# Screening crystals that contain zirconium for a required band gap

This search covers 9 crystals that contain zirconium. The goal is a band gap of 1.714 eV within 0.090 eV, and candidates are calculated one after another using PBE in VASP. Structural relaxation was done separately, with PBEsol, ahead of the calculations reported here. The candidates and their known mean atomic mass are listed below.

| candidate | structure | mean atomic mass (u) |
|---|---|---|
| ZrTi3O8 | I-42m | 30.23 |
| Zr3AlMo2N6 | P3m1 | 48.05 |
| BaZrNbPbO6 | I4/mmm | 62.47 |
| Zr3CN2 | P-3m1 | 52.28 |
| Ba2SrZr2Nb2O12 | R-3m | 48.55 |
| ZrCu | CsCl type | 77.39 |
| ZrTiGe2O6 | I4mm | 38.03 |
| ZrHfSe4 | I-4m2 | 97.60 |
| ZrHfGe2O6 | Pmm2 | 51.10 |

Earlier results for crystals that contain zirconium show that those with a higher mean atomic mass mostly have a smaller band gap. We use this to guide the choice of the next candidate. The first candidate is BaZrNbPbO6, and its band gap comes out at 0.000 eV. That is below the target, so the next candidate should have a lower mean atomic mass: ZrTi3O8, whose mean atomic mass is 30.23 u. It gives 2.502 eV. A straight line through the last two results suggests a mean atomic mass near 40.38 u. ZrTiGe2O6, at 38.03 u, is the nearest remaining candidate and yields 1.578 eV. Based on the results so far and the rule used to guide the search, the crystal we want should have a mean atomic mass between 30.23 u and 38.03 u. None of the remaining untried candidates falls in that range. The closest result was that of ZrTiGe2O6, at 1.578 eV.